The minimum direct gap of Cs2Pb2I3Br3 (Pmmm) depends on the pressure. The aim is a value of 0.940 eV, within 0.020 eV. The runs use PBEsol in the unnamed plane-wave code. Calculations are available only at 0, 0.5, 1 and 2 GPa.

Run 1 is at 0 GPa and gives 1.111 eV. A value that is too high came from the first run. That run used a setting at the end of the range. The remaining candidates all lie on one side. 1 GPa comes next. The result is 0.931 eV. At 1 GPa the value of 0.931 eV lies close enough to 0.940 eV. The search stops after two runs. An exact value of 0.940 eV corresponds to about 0.950 GPa, by interpolation between the runs.